Calculations with RPBE in SIESTA 5.4.2 are used to identify, among 11 crystals that contain oxygen, a crystal with a minimum direct gap of 1.8 eV, within 0.1 eV. Candidates are taken one at a time. For each candidate, the formation energy has been determined in earlier calculations:

| candidate | structure | formation energy (eV/atom) |
|---|---|---|
| LaSc2BiO6 | R32 | -2.805 |
| VZn4AlO8 | P2/m | -1.771 |
| Zn2SiO4 | spinel | -1.779 |
| TaIrO4 | P2_1/c | -1.781 |
| ScAlO3 | R3c | -3.105 |
| LiTaO3 | R3c | -2.641 |
| TiO2 | P6_222 | -2.996 |
| Si2SnO6 | C2 | -2.074 |
| LiPdClO6 | P312 | 0.050 |
| Mg3ZnO4 | Pm-3m | -2.398 |
| MgZnO2 | P3m1 | -1.980 |

Previous results for crystals that contain oxygen show formation energy and minimum direct gap varying in opposite directions in most cases, those with a higher formation energy having a smaller minimum direct gap. This was used to direct the search.

The first candidate is Si2SnO6, with a calculated minimum direct gap of 3.2 eV. This result is too high, so a crystal with a higher formation energy is taken next: VZn4AlO8, with -1.771 eV/atom. It gives 0.8 eV. A linear estimate from the last two results places the target near a formation energy of -1.897 eV/atom. The closest remaining candidate is MgZnO2 (-1.980 eV/atom), which gives 1.9 eV. Its value lies within the tolerance, and it is thus the crystal sought.